To locate the biaxial strain in the (0001) plane giving a band gap of 0.518 eV (within 0.020 eV) for LiScS2 (P3m1), a series of LDA calculations was run in VASP 6.6.1. Structural relaxation had been carried out beforehand with PBE+D3(BJ), and those structures were used without change. The grid of settings comprised -1, 0, +1 and +2 % only.

The initial setting was 0 %, giving 0.664 eV. The result exceeded the target. With only one point available, the direction of change was unknown, and a further run at +1 % gave 0.816 eV. A straight line through the last two runs reached the target at about -1.0 %. The nearest available setting was -1 %, which gave 0.512 eV. This lay close enough to the target of 0.518 eV, and the search stopped after three runs.

The following table summarizes every run carried out for this section, in chronological order.

| strain (%) | band gap (eV) |
|---|---|
| 0 | 0.664 |
| 1 | 0.816 |
| -1 | 0.512 |